Finding the biaxial strain in the (111) plane at which BaF2 (fluorite) reaches a given mean nearest-neighbour distance

We searched for the biaxial strain in the (111) plane that brings the mean nearest-neighbour distance of BaF2 (fluorite) to 2.6547 Å within 0.0020 Å, using PBEsol in GPAW. We can run at -3, -2, -1 and 0 % and at no other setting.

The run at 0 % comes first and gives 2.6689 Å.

Because stretching a crystal usually moves its atoms apart, a result that is too high points to -1 %. That run gives 2.6533 Å.

The result is within tolerance, which ends the search after two runs.

By interpolation, the value 2.6547 Å itself lies at about -0.91 %.